Searching among crystals of space group P6_3/mmc for a chosen density

Calculations with PBE, run in the unnamed code, are used here to find which of 12 crystals of space group P6_3/mmc has a density of 3.8 g/cm³, within a tolerance of 0.2 g/cm³, testing one candidate at a time.

We already know the mean atomic mass of all candidates. The table lists it.

```json
[
  {"candidate": "BaZr2", "mean atomic mass (u)": 106.6},
  {"candidate": "SbSe", "mean atomic mass (u)": 100.4},
  {"candidate": "In2Ge", "mean atomic mass (u)": 100.8},
  {"candidate": "LiBiO", "mean atomic mass (u)": 77.3},
  {"candidate": "MgB3", "mean atomic mass (u)": 14.2},
  {"candidate": "RuS2", "mean atomic mass (u)": 55.1},
  {"candidate": "Sc3AuB", "mean atomic mass (u)": 68.5},
  {"candidate": "In", "mean atomic mass (u)": 114.8},
  {"candidate": "CoRu4", "mean atomic mass (u)": 92.6},
  {"candidate": "CaZrN", "mean atomic mass (u)": 48.4},
  {"candidate": "Nb2BS", "mean atomic mass (u)": 57.2},
  {"candidate": "BeAs3", "mean atomic mass (u)": 58.4}
]
```

For crystals of space group P6_3/mmc, earlier results suggest a useful rule: where the mean atomic mass is higher, the density is mostly higher too. This helps decide which candidate to try.

Starting with Sc3AuB, we find a density of 6.2 g/cm³. The last result lies above the target, which calls for a lower mean atomic mass. The candidate CaZrN, at 48.4 u, yields 3.8 g/cm³. The target of 3.8 g/cm³ has now been reached closely enough, and this crystal ends the search after two runs.